Determination of the share of Sn replaced by Ti at which SnS2 (CdI2 type) reaches a target volume per atom

Objective: find the share of Sn replaced by Ti at which the volume per atom of SnS2 (CdI2 type) reaches 20.613 Å³ within 0.200 Å³. Each run is an r2SCAN+D3(BJ) calculation in VASP. Runs are available only at the following settings: 0, 33.3, 66.7 and 100 %.

The first run is made at 100 % and gives 19.008 Å³. The first run used a setting at one end of the available range and gave a value below the target. Only settings on one side remain. The next run uses 66.7 % and gives 20.549 Å³. This meets the target within the tolerance, which concludes the search.